Tuning the volume per atom of HfSi2 (fluorite) through the pressure

For HfSi2 (fluorite), the pressure is to be found at which the volume per atom comes to 20.08 Å³, with a tolerance of 0.05 Å³. The runs are done with PBEsol in the unnamed plane-wave code. The runs are restricted to -2, -1, 0, 3, 7, 15, 30, 50, 75 and 100 GPa.

The first run is made at 15 GPa, and 17.24 Å³ is obtained.

Because pressure lowers the volume per atom, a value that is too low indicates on which side the next setting should lie. The setting 0 GPa was taken and yielded 19.70 Å³.

About −2.3 GPa is obtained as a linear estimate from the last two runs. −2 GPa is the nearest setting available, and 20.17 Å³ is found there.

The results at −2 GPa and 0 GPa lie on either side of the target. A run at −1 GPa, in between, gives 19.93 Å³.

Between the neighbouring settings −2 GPa and −1 GPa the target of 20.08 Å³ is crossed, yet neither result falls within the tolerance. The best result, 20.17 Å³, was obtained at −2 GPa. If a straight line is drawn between the two results, 20.08 Å³ is reached at about −1.6 GPa.